### Screening of crystals of space group Amm2 for a given band gap

Among 11 crystals of space group Amm2, we searched for one with a band gap of 3.353 eV to within 0.100 eV. Each candidate was calculated in turn with WC as implemented in SIESTA. All structures were first relaxed with r2SCAN, a method other than the one used here.

The following table lists the mean atomic mass, which is known for every candidate.

```
candidate  mean atomic mass (u)
Sr2HfTiO6                  49.8
Zr2HfSiO8                  43.1
KLaHf2O6                   63.1
AgRu5WMo                  111.6
Ba2TaBiO6                  76.1
La2AlSi                    83.2
SiPbO3                     56.7
KHf2BiO6                   70.1
Sr2TaBiO6                  66.1
Zn9Cd                      70.1
ScNbPb2O6                  64.8
```

Earlier results for crystals of space group Amm2 show that those with a higher mean atomic mass mostly have a smaller band gap. This trend guides the choice of candidates.

We started with Sr2TaBiO6, which gave 3.518 eV. Since the value was above the target, we chose a crystal with a higher mean atomic mass. The choice was KHf2BiO6, at 70.1 u, which gave 3.423 eV. It is therefore the crystal that was looked for. The search required two runs.